### The in-plane stress of La2AlFeO6 (R-3) as a function of the biaxial strain in the (0001) plane

We seek the biaxial strain in the (0001) plane at which La2AlFeO6 (R-3) attains an in-plane stress of -3.6 GPa, within 0.4 GPa, using PBEsol calculations in VASP 6.6.1. Calculations are, however, available only at -1, -0.5, +0.5 and +1 %, so the answer must be drawn from these settings alone.

Starting at +0.5 %, one obtains 1.8 GPa.

It is known that more stretching needs more tensile stress. As the result obtained so far is too high, the search moves accordingly to -0.5 %, where the value is -1.8 GPa.

On a linear estimate, the target should be met at approximately -1.00 %. The closest setting on offer is -1 %, and there the result is -3.7 GPa.

The search ends at -1 %, which gives -3.7 GPa and thus meets the target of -3.6 GPa. It required three runs.